Picking out a crystal with the right effective hole mass from crystals of 5 elements

Which of these 16 crystals of 5 elements has an effective hole mass of 0.591 mₑ, to within 0.050 mₑ? To find out, we calculate the effective hole mass for one candidate at a time, using PBEsol in SIESTA 5.4.2.

The following table gives one value per candidate: its band gap, as found in earlier calculations.

| candidate | band gap (eV) |
|---|---|
| Li2SeC2SN2 (Pm) | 4.1 |
| Al2Ga2SbAs2P (P2) | 0.5 |
| Au2SeC2SN2 (Pm) | 1.8 |
| AlGaIn3As2P3 (Cm) | 0.7 |
| Ba3SrTaNbO9 (P3m1) | 3.1 |
| Ba2GeTeSe2S (Pm) | 0.9 |
| ZnCu2SiSe3S (P1) | 1.0 |
| Y2Sc2AlInN6 (C2) | 0.9 |
| ScAl4Ga2InP8 (Pm) | 1.0 |
| K4AgAuSbP (Cm) | 1.0 |
| ZnHgSiSe2S2 (P-4) | 1.3 |
| Ba2SrHf2TiO9 (Cmmm) | 2.5 |
| Ba4Ge2Te3Se4S (Pm) | 0.8 |
| ScAl2GaIn2N6 (Cm) | 1.7 |
| KSrHfBiO6 (P4_2/mmc) | 0.4 |
| ZrZnCu2Se3S (P1) | 0.9 |

Let us use what is already known about crystals of 5 elements. For these crystals, earlier results show that a larger band gap mostly comes with a larger effective hole mass, and this helps us decide which candidate to try.

We start with ScAl2GaIn2N6, whose effective hole mass comes out as 0.650 mₑ.

The result is above the target. Moving to a smaller band gap leads to ZnHgSiSe2S2, whose band gap is 1.3 eV. The calculation gives 0.588 mₑ.

Because this result is within the tolerance, this crystal is the one we were looking for.